Crystals of two elements: selection by mean nearest-neighbour distance

Goal: a mean nearest-neighbour distance of 2.042 Å, within 0.060 Å, among 11 crystals of two elements. Method MACE-MPA-0, program MACE, one crystal per run.

Mean atomic mass is available for every candidate:

```
candidate  structure  mean atomic mass (u)
Cu5W          P6_322                  83.6
Ti3N2           R-3m                  34.3
Al4Pt           I4/m                  60.6
MnBi       NiAs type                 132.0
SrMg       CsCl type                  56.0
Ge3P4           P31c                  48.8
KI         rock salt                  83.0
FePd3         P4/mmm                  93.8
Si5C           P-6m2                  25.4
NiRu2         I4/mmm                  86.9
Ge7Sn           Pmm2                  78.4
```

The choice of candidates relies on earlier results for crystals of two elements, in which a higher mean atomic mass has mostly come with a larger mean nearest-neighbour distance.

1. First candidate: NiRu2. Mean nearest-neighbour distance: 2.631 Å.
2. Above target, so lower mean atomic mass next: Ge3P4, mean atomic mass 48.8 u, gives 2.341 Å.
3. Too high, so the search moves to a lower mean atomic mass. Ti3N2, with 34.3 u, gives 2.082 Å.

This crystal fits. No further candidates checked.